The task is to find, among 10 crystals that contain copper, a crystal with a Young's modulus of 187.91 GPa, to within 5.00 GPa. Each candidate is calculated separately with PBEsol in VASP 6.6.1. Previous calculations provide the volume per atom of each candidate. The table lists them.

| candidate | structure | volume per atom (Å³) |
|---|---|---|
| ScAlCu2O4 | P-3m1 | 11.3 |
| K3Cu3As2 | R-3m | 23.8 |
| TlCuS2 | P-4m2 | 21.8 |
| AlCuAgIr | P3m1 | 14.2 |
| Ga2CuAuS4 | I-4 | 19.5 |
| NiCuSi | half-Heusler | 12.9 |
| AlGaCu2O4 | P2/m | 10.4 |
| Sr2NiCuP2 | P-6m2 | 19.8 |
| Li2CuSb | P6_3/mmc | 17.6 |
| CuInS2 | I-42d | 20.8 |

Among crystals that contain copper, a larger volume per atom has mostly gone with a lower Young's modulus in earlier results. The search uses this to choose candidates.

The search begins with NiCuSi, which gives 56.58 GPa. Since the value is below the target, the next choice is AlGaCu2O4, whose volume per atom is smaller at 10.4 Å³. The result is 186.90 GPa. With this result the target of 187.91 GPa is met, and the search among the crystals is complete.